We look among 9 crystals of space group Cmmm that contain nitrogen for a density of states near the Fermi level of 0.424 states/eV per atom within 0.010 states/eV per atom, calculating one candidate after another with r2SCAN+SOC in the unnamed code.

From earlier calculations, the candidates have the following mean nearest-neighbour distances.

```
candidate  mean nearest-neighbour distance (Å)
ZrHfN                                    2.242
Zr4CN3                                   2.300
Hf2TaN                                   2.196
ZrMo3N4                                  2.154
ZrTi3N4                                  2.141
Hf2TiN                                   2.177
Hf2NbN                                   2.197
ZrHf2N                                   2.235
Hf4CN3                                   2.264
```

The choice is guided by earlier results for crystals of space group Cmmm that contain nitrogen: a larger mean nearest-neighbour distance mostly means a lower density of states near the Fermi level.

1. Hf2TiN comes first and yields 0.583 states/eV per atom.
2. To come down, the search turns to a larger mean nearest-neighbour distance: Hf4CN3 (mean nearest-neighbour distance 2.264 Å) yields 0.259 states/eV per atom.
3. A linear estimate places the target near a mean nearest-neighbour distance of 2.220 Å. Of the remaining candidates, ZrHf2N (2.235 Å) is closest and yields 0.418 states/eV per atom.

This crystal is therefore the answer, found after three runs.